How the distance to the site's neighbours of Ga2AsP (Cm) responds to share of Ga replaced by Sn

The target is a distance to the site's neighbours of 2.542 Å for Ga2AsP (Cm), with a tolerance of 0.006 Å. The setting varied is the share of Ga replaced by Sn. Each run uses LDA in CP2K 2026.2. Only the settings 0, 5.56, 8.33 and 16.67 % were available for the runs.

At 5.56 %, the calculation yields 2.525 Å.
The value falls short of the target. A second run at 8.33 % is needed to find the direction. It yields 2.541 Å.
The tolerance is met, and the search stops after two runs.